**What strain along [111] under uniaxial stress gives CaO (rock salt) the transverse strain we are after**

To find the strain along [111] under uniaxial stress at which CaO (rock salt) has a transverse strain of 0.19 % (within 0.03 %), I did a series of PBE runs with GPAW. We can run at -1.6, -0.8, +0.8 and +1.6 %, but not at anything in between or beyond those.

To begin with I did a run at +0.8 % and got −0.17 %. So far the value had come out too low. As a crystal that is stretched in one direction usually shrinks across it, the sensible next step was −1.6 %, and that run gave 0.36 %. A linear estimate from the last two points puts the target at roughly −0.83 %, so the next run was at −0.8 %, the closest available setting, giving 0.17 %. That falls within the tolerance, so no further runs were needed.

All the runs are set out below in chronological order.

<table>
<tr><th>strain (%)</th><th>transverse strain (%)</th></tr>
<tr><td>0.8</td><td>−0.17</td></tr>
<tr><td>−1.6</td><td>0.36</td></tr>
<tr><td>−0.8</td><td>0.17</td></tr>
</table>